At which biaxial strain in its plane would the electron affinity of ZrS2 (single layer) come to 5.384 eV, within 0.008 eV? We answered this with PBEsol runs in VASP 6.6.1. The search was limited to the settings for which runs were possible, namely -1, 0, +1 and +2 %.

The first run, at +2 %, gave 5.235 eV. With the first run at one end of the range and its value too low, the remaining settings all lay on one side. We ran 0 % next and obtained 5.337 eV. Following a straight line through the previous two runs to about −0.9 %, we ran at the nearest setting, −1 %, and obtained 5.388 eV. This met the target of 5.384 eV within the tolerance after three runs in total.